We look for a maximum zone-centre phonon frequency without LO shift of 368.5 cm⁻¹, to within 20.0 cm⁻¹, among 9 crystals of space group P-6m2 that contain germanium, calculating the candidates one by one with PET-OMAD-S in UPET. Earlier calculations provide the mean nearest-neighbour distance of every candidate. We collect them in the following table.

| candidate | mean nearest-neighbour distance (Å) |
|---|---|
| Si3Ge | 2.364 |
| La2CdPtGe2 | 2.766 |
| CaAlGe | 2.712 |
| Sc2CuGeN4 | 2.005 |
| CaHgGeSb2 | 2.794 |
| Cs2GeCS | 2.670 |
| Ge2PbC | 2.173 |
| V6SiGe | 2.580 |
| Zr4AlGe | 2.815 |

Earlier results for crystals of space group P-6m2 that contain germanium show that those with a larger mean nearest-neighbour distance mostly have a lower maximum zone-centre phonon frequency without LO shift, and we use this to guide the choice. Starting with Si3Ge, we get 488.9 cm⁻¹. Too high, so we move to a larger mean nearest-neighbour distance and try V6SiGe (2.580 Å). Its result is 366.9 cm⁻¹. This is the crystal we were looking for, and the search ends here.